Search over strain along [0001] under uniaxial stress for a target volume per atom in ZnIn2SnO6 (R3)

For ZnIn2SnO6 (R3), the strain along [0001] under uniaxial stress was sought at which the volume per atom equals 12.087 Å³ to within 0.010 Å³, using the unnamed code with r2SCAN+rVV10. Calculations are available only at -2.4, -1.2, 0, +1.2 and +2.4 %.

The first setting tested was 0 %, giving 11.938 Å³. It is known that stretching a crystal usually gives it more volume. Because the current value is too low, +1.2 % was chosen next, and it yielded 12.011 Å³. A straight line through the last two runs reaches the target at about +2.4 %. The nearest available setting, +2.4 %, gave 12.086 Å³. This is within the tolerance of the target, and the search was ended after three runs.

All runs described above are listed in the following table in the order in which they were carried out.

\begin{tabular}{lr}
\hline
strain (\%) & volume per atom (Å³) \\
\hline
0 & 11.938 \\
1.2 & 12.011 \\
2.4 & 12.086 \\
\hline
\end{tabular}